## Selecting from crystals that contain cobalt by density

Our target is a density of 7.946 g/cm³, with a tolerance of 0.200 g/cm³. The candidates are 11 crystals that contain cobalt. We compute their densities one by one with HSE12s in the unnamed code. Each candidate's mean atomic mass is given below. These values are known before the search begins.

\begin{tabular}{lrr}
\hline
candidate & structure & mean atomic mass (u) \\
\hline
In4CoPd & P4/mmm & 104.11 \\
In8CoCuPd2 & I4/mmm & 104.49 \\
Al4Co2RhRu & I4/mmm & 53.72 \\
In2Co & Fddd & 96.19 \\
CoMo & CsCl type & 77.44 \\
LiCo2Si & Heusler & 38.22 \\
LiCoIrSi & F-43m & 71.54 \\
CoW & CsCl type & 121.39 \\
Al4Co2AgRu & I4/mmm & 54.34 \\
FeCo & CsCl type & 57.39 \\
CoPdO2 & R-3m & 49.34 \\
\hline
\end{tabular}

Earlier results give us a guide for crystals that contain cobalt. The mean atomic mass and the density mostly rise together in them. So a higher mean atomic mass points to a higher density.

Step 1: calculate Al4Co2RhRu. The result is 7.413 g/cm³. This is too low. So we choose a crystal with a higher mean atomic mass: Al4Co2AgRu, with 54.34 u. It gives 7.133 g/cm³. The rule of thumb fails for Al4Co2AgRu. Its result lies further from the target. The mean atomic mass is only a rough guide, and we continue. We are below the target. We therefore move to a higher mean atomic mass. The candidate FeCo has 57.39 u and gives 7.852 g/cm³. That is close enough to 7.946 g/cm³. This crystal is our answer.